Which of 11 point defects in crystals that contain ruthenium has a change in volume per atom of -3.7 %, to within 0.1 %? To find out, the change in volume per atom is calculated for one candidate at a time with PET-OMat-S in UPET. The distance to the site's neighbours of every candidate is known from earlier calculations and is listed here.

| candidate | crystal structure | defect | mean distance to neighbours (Å) |
|---|---|---|---|
| Hf3Ru3As2P | P-6 | Sb-doped, cell of 27 atoms | 2.73 |
| RuO2 | rutile | 25% Co | 1.94 |
| Hf2Ru2AsP | P-6 | Pb-doped, cell of 36 atoms | 2.84 |
| Al2CuRu | P4/mmm | Cd-doped, cell of 32 atoms | 2.68 |
| SrNbRu2Si2 | P4mm | 12.5% Bi | 2.89 |
| RuGeS | Pmn2_1 | 12.5% Mn | 2.39 |
| ScRu | CsCl type | 12.5% Zr | 2.77 |
| AlRu | CsCl type | Cd-doped, cell of 32 atoms | 2.76 |
| NiPd2RuGe2 | P-4m2 | Au-doped, cell of 24 atoms | 2.95 |
| Ru2B3 | P6_3/mmc | Fe-doped, cell of 40 atoms | 2.13 |
| RuReB4 | P-6m2 | Cu-doped, cell of 24 atoms | 2.23 |

Previous results for point defects in crystals that contain ruthenium suggest a useful rule: where the distance to the site's neighbours is larger, the change in volume per atom is mostly larger too. The search makes use of this. The first candidate is Cd-doped AlRu, with a change in volume per atom of 1.6 %. That is too high, so the next candidate should have a smaller distance to the site's neighbours: Fe-doped Ru2B3, with 2.13 Å. It gives -1.0 %. Too high, so we turn to a smaller distance to the site's neighbours, choosing RuO2 with 25% Co (1.94 Å), which gives -3.7 %. With that result, the search has found its crystal, after three runs.